Required biaxial strain in the (100) plane for a given mean nearest-neighbour distance of Cr2WMoN4 (Cm)

I need the biaxial strain in the (100) plane at which Cr2WMoN4 (Cm) has a mean nearest-neighbour distance of 2.0677 Å, with a tolerance of 0.0020 Å. To find it I ran PBE calculations in VASP at several settings. My runs are limited to -2.4, -1.2, 0 and +2.4 %.

The first run, at +2.4 %, gives 2.0924 Å.

It is known that stretching a crystal usually moves its atoms apart. The value I have is too high, so I stepped to 0 % on the appropriate side and obtained 2.0722 Å.

Since the change went the right way but fell short, the next setting is -2.4 %, further along. Result: 2.0571 Å.

The straight line through the last two results meets the target at about -0.7 %. At -1.2 %, the closest setting, the result is 2.0640 Å.

I found no setting that works. -1.2 % and 0 % are adjacent settings whose results bracket 2.0677 Å, yet both miss it by more than the tolerance. The nearer one is -1.2 %, at 2.0640 Å. Linear interpolation puts the target at roughly -0.7 %.